Calculations with SevenNet-0 in SevenNet are made for one candidate at a time to find which of 10 crystals of space group Immm that contain nitrogen has a density of 6.0 g/cm³ to within 0.1 g/cm³. Values of mean atomic mass, available for all candidates, are given in the following table.

\begin{tabular}{lr}
\hline
candidate & mean atomic mass (u) \\
\hline
Sc4InN5 & 36.47 \\
Sc4GaN5 & 31.96 \\
YSc4N5 & 33.88 \\
Zr3CN2 & 52.28 \\
YSc2In2N5 & 47.85 \\
Y3Al2N5 & 39.07 \\
Zr4NbN5 & 52.78 \\
Sc2GaN3 & 33.61 \\
Sc4AlN5 & 27.68 \\
Y2TaN3O & 59.54 \\
\hline
\end{tabular}

Among crystals of space group Immm that contain nitrogen, a higher mean atomic mass has mostly gone with a higher density in earlier results, and the search uses this to choose the next candidate. Starting with Sc4GaN5, the calculated density is 4.8 g/cm³. Below target. The next candidate, YSc2In2N5, has a higher mean atomic mass of 47.85 u and returns 6.2 g/cm³. The value exceeds the target. Next is Y3Al2N5, which has a lower mean atomic mass (39.07 u). Result: 5.2 g/cm³. Search stopped. Judging by the results and the rule that guided the search, the mean atomic mass of the wanted crystal should lie between 39.07 u and 47.85 u. None of the candidates left untried has a mean atomic mass in that range. The closest result came from YSc2In2N5, at 6.2 g/cm³. In total, three runs were made.